One at a time, 12 crystals that contain oxygen are calculated with MACE-MPA-0+D3(BJ) in MACE until one shows a density of 4.080 g/cm³, within 0.090 g/cm³.

The table below lists the mean atomic mass, already known, for each candidate.

| candidate | structure | mean atomic mass (u) |
|---|---|---|
| YIO | P4/nmm | 77.3 |
| Sc2AlBiO6 | P-6m2 | 42.2 |
| ScAlO3 | R3c | 24.0 |
| Sr2ZrTiO6 | Fm-3m | 41.0 |
| Cs2BiSbO4 | C2 | 82.6 |
| KLaRu2O6 | Amm2 | 47.6 |
| Ca2TiSnO6 | Fm-3m | 34.3 |
| Na3LiC2O6 | Cm | 16.3 |
| SiO2 | P4_2/mnm | 20.0 |
| NaNbO3 | P4/mbm | 32.8 |
| ZrTiO4 | P2_1 | 33.8 |
| Zr2TiPb3O9 | P3m1 | 66.4 |

Among crystals that contain oxygen, a higher mean atomic mass has mostly gone with a higher density in earlier results, and this guides the search. For Cs2BiSbO4, the first candidate, the result is 5.797 g/cm³. With the result above the target, KLaRu2O6 is chosen for its lower mean atomic mass of 47.6 u. It gives 6.382 g/cm³. Against expectation, KLaRu2O6 led away from the target, so factors besides the mean atomic mass matter. The search continues nonetheless. Since the result is too high, the next candidate has a lower mean atomic mass. This is Na3LiC2O6, at 16.3 u, and it gives 2.361 g/cm³. By a linear estimate from the last two results, the target corresponds to a mean atomic mass of about 29.7 u. The closest remaining candidate, NaNbO3 at 32.8 u, gives 4.465 g/cm³. Next, because the value is too high, comes ScAlO3, whose mean atomic mass of 24.0 u is lower. Its result is 4.068 g/cm³. Since this is within the tolerance of the target value, this crystal is the one that was looked for, found after five runs.